This record asks which of 9 crystals that contain zirconium has a formation energy of −0.613 eV/atom, to within 0.100 eV/atom. The formation energy is calculated for one candidate at a time with r2SCAN in the unnamed code.

The candidates and their volumes per atom, as obtained in earlier calculations, are as follows:

\begin{tabular}{lrr}
\hline
candidate & structure & volume per atom (Å³) \\
\hline
ZrTi2C3 & I4/mmm & 11.2 \\
Zr2As3S12N & Pm & 25.3 \\
Zr4HfO10 & I4/m & 10.9 \\
Zr4SiGe7 & Cm & 18.1 \\
ZrHfO4 & R-3m & 10.9 \\
Ba3ZrRu2O9 & P-3m1 & 13.5 \\
Zr3TiRe8 & P3m1 & 17.1 \\
Zr3Al3C5 & P6\_3/mmc & 12.2 \\
Zr6ZnSb2 & P-62m & 22.0 \\
\hline
\end{tabular}

Earlier work on crystals that contain zirconium suggests that their volumes per atom and formation energies mostly rise together, a larger volume per atom going with a higher formation energy. That guided the selection here.

Zr2As3S12N is calculated first and gives −0.445 eV/atom. Too high. Moving to a smaller volume per atom, the search takes Zr6ZnSb2, at 22.0 Å³, which returns −0.628 eV/atom. The search ends with this crystal, whose result is within the tolerance.